This record asks which of 13 crystals of space group Pm that contain tellurium has an effective electron mass of 0.16 mₑ, to within 0.01 mₑ. The effective electron mass is calculated for one candidate at a time with r2SCAN in GPAW. Values of band gap from earlier calculations are listed for every candidate below.

```
candidate        band gap (eV)
Mg3ZnCd4Te5Se3            1.43
Zn4Cd4Te5Se3              1.04
Mg2Zn2Cd4Te5Se3           1.20
Mg4Cd4Te5Se3              1.65
Cd5TeSe3S                 0.68
Zn7HgTe7Se                1.01
Zn2TeSe                   1.51
Be7HgTe8                  1.47
Zn5HgTe6                  1.24
Mg3Zn5Te8                 2.08
Cd10Te3Se5S2              0.72
Cd6TeSe3S2                0.80
ZnCd2Te3                  1.28
```

Earlier work on crystals of space group Pm that contain tellurium suggests that their band gaps and effective electron masses mostly rise together, a larger band gap going with a larger effective electron mass. That guided the selection here. The search begins with Mg2Zn2Cd4Te5Se3, whose effective electron mass comes out at 0.13 mₑ. The value is below the target, so Mg3ZnCd4Te5Se3 is chosen for its larger band gap of 1.43 eV. Its result is 0.14 mₑ. As the result falls short of the target, the next candidate has a larger band gap. Zn2TeSe (1.51 eV) yields 0.12 mₑ. Contrary to the rule of thumb, Zn2TeSe ended up further from the target. Evidently band gap is not all that counts. The search goes on. With the result too low, the next choice is Mg4Cd4Te5Se3, which has a larger band gap (1.65 eV). The calculation gives 0.17 mₑ. As this is close enough to the target of 0.16 mₑ, no further crystals were examined.